Calculations with PET-OMat-S+D3(BJ) in UPET are used to find out at which biaxial strain in the (110) plane the density of CuAs2O4 (P4_2/mbc) equals 4.324 g/cm³, to within 0.009 g/cm³. Only the settings -1.5, -0.75, 0, +0.75 and +1.5 % can be computed.

Starting at 0 %, the calculation returns 4.375 g/cm³. A result that is too high can be corrected with a known relation, namely that stretching a crystal usually lowers its density. Following it, the search continues at +1.5 %, which gives 4.276 g/cm³.

A straight line through the last two runs reaches the target at about +0.77 %. The nearest available setting is +0.75 %, which gives 4.325 g/cm³. That is close enough to the target of 4.324 g/cm³, and the search stops after three runs.